## Search over the strain along [100] under uniaxial stress for a target mean nearest-neighbour distance in Al2SbP (P-4m2)

Calculations with PBE+D3 (VASP) are used to find the strain along [100] under uniaxial stress that brings the mean nearest-neighbour distance of Al2SbP (P-4m2) to 2.464 Å, within 0.001 Å. Calculations are available only at the following settings: -2.4, -1.2, 0, +1.2 and +2.4 %.

The first setting, 0 %, yields 2.479 Å. It is known that stretching a crystal usually moves its atoms apart. As the value so far is too high, the search moves to −2.4 %, which gives 2.464 Å. As this is within tolerance of the target value, no further runs are needed.